For GaAgO2 (R-3m), we want the shear strain between [1-100] and [11-20] that gives a band gap of 0.702 eV within 0.004 eV. Calculations with AM05 in VASP 6.6.1 settle this. The crystal structures were relaxed beforehand with PBEsol. Runs are possible only at the following settings: 0, +2.25, +4.5 and +6.75 %.

Starting at +2.25 %, we get 0.674 eV.

We are below the target and cannot yet tell which way to move, so we run at +6.75 %. The result is 0.617 eV.

A linear estimate from the last two runs puts the target near 0.0 %. We run at 0 %, the closest setting available, and get 0.701 eV.

The result lies within the tolerance, and the search is done after three runs.

The runs described above are listed here in the sequence in which they were done.

```
strain (%)  band gap (eV)
2.25                0.674
6.75                0.617
0                   0.701
```